Among 13 crystals that contain niobium, we want the one that reaches a formation energy of -1.03 eV/atom, within 0.02 eV/atom. We compute the formation energy with PBE+D3(BJ) in VASP, one crystal after another. Earlier calculations already give the volume per atom of each candidate, so we list them here.

| candidate | structure | volume per atom (Å³) |
|---|---|---|
| NbWSe4 | Cm | 20.23 |
| Nb2W2TeSe7 | P3m1 | 21.01 |
| NbSn2Se3S3 | P3m1 | 22.39 |
| NbFeSe4 | Cm | 19.58 |
| NbGaSe2S2 | P3m1 | 19.51 |
| Nb2W2TeSe7 | Pm | 20.95 |
| NbSn3SeS7 | P3m1 | 21.24 |
| NbWTe2Se2 | P3m1 | 22.57 |
| NbSeO | P6_3mc | 16.56 |
| TaNb3Se8 | P2/m | 21.32 |
| Nb2W2TeSeS6 | Pm | 19.20 |
| NbMoSe4 | Pmmn | 20.30 |
| NbBiSe2S2 | Pm | 24.25 |

We lean on a trend from earlier results. In crystals that contain niobium, the ones with a larger volume per atom mostly show a higher formation energy, and that tells us where to look.

We begin with NbWSe4 and get -0.70 eV/atom. That lands too high. We choose NbSeO, which has a smaller volume per atom of 16.56 Å³, and get -1.47 eV/atom. Fitting a straight line to the last two results, we land at a volume per atom of roughly 18.66 Å³. Among those left, Nb2W2TeSeS6 is closest with 19.20 Å³, and it gives -0.90 eV/atom. So here is where the search ends. The results so far and the rule we follow put the volume per atom we want between 16.56 Å³ and 19.20 Å³, but none of the untried candidates falls in that window. The closest we get is Nb2W2TeSeS6's, at -0.90 eV/atom.